This search looks for a crystal with a maximum zone-centre phonon frequency without LO shift of 348 cm⁻¹, within 20 cm⁻¹, among 10 crystals of three elements. Each candidate is calculated separately with SevenNet-l3i5 as implemented in SevenNet 0.13.0.

For each candidate, the mean atomic mass is known in advance. The values are as follows.

| candidate | structure | mean atomic mass (u) |
|---|---|---|
| Ta2NbC3 | C2/m | 81.81 |
| La3YO | Pm-3m | 104.33 |
| ZrPb4O6 | R-3c | 92.37 |
| Cs2Pb3Bi | R-3m | 182.73 |
| HfGeO4 | I4_1md | 52.52 |
| TaNbN2 | Pmma | 75.47 |
| AlIn6Sb7 | R3 | 112.02 |
| KZnF3 | cubic perovskite | 32.29 |
| CoIrSi | P6_3/mmc | 93.08 |
| AgS3N | R3c | 43.61 |

For crystals of three elements, earlier results indicate that the maximum zone-centre phonon frequency without LO shift is mostly lower where the mean atomic mass is higher. This trend is used to select the next candidate.

For the first candidate, La3YO, the maximum zone-centre phonon frequency without LO shift comes out as 194 cm⁻¹. The result is too low. The next candidate therefore has a lower mean atomic mass: Ta2NbC3, at 81.81 u, which gives 645 cm⁻¹. A linear estimate from the last two results puts the target near a mean atomic mass of 96.64 u. The nearest remaining candidate is CoIrSi (93.08 u), which yields 369 cm⁻¹. The search concludes with no crystal identified. By the guiding rule and the values obtained in three runs, the mean atomic mass of the wanted crystal should lie between 93.08 u and 104.33 u. Among the candidates not yet tried, none has a mean atomic mass in that range. Of the results, CoIrSi came closest, at 369 cm⁻¹.